At which biaxial strain in the (001) plane does the in-plane stress of AlGa3As2P2 (Pm) come to 1.08 GPa, to within 0.20 GPa? We answer this question with PBE calculations in VASP. Runs may be carried out at -1.6, -0.8, +0.8 and +1.6 %, and at no other settings.

Starting at -0.8 %, we obtain -1.26 GPa.

As the value found so far is too low and more stretching needs more tensile stress, the search continues with +1.6 %. The result at this setting is 2.37 GPa.

A linear estimate from the last two results places the target near +0.75 %. We therefore run at +0.8 %, the nearest setting available, and obtain 1.21 GPa.

This agrees with the target within the tolerance, and the search concludes.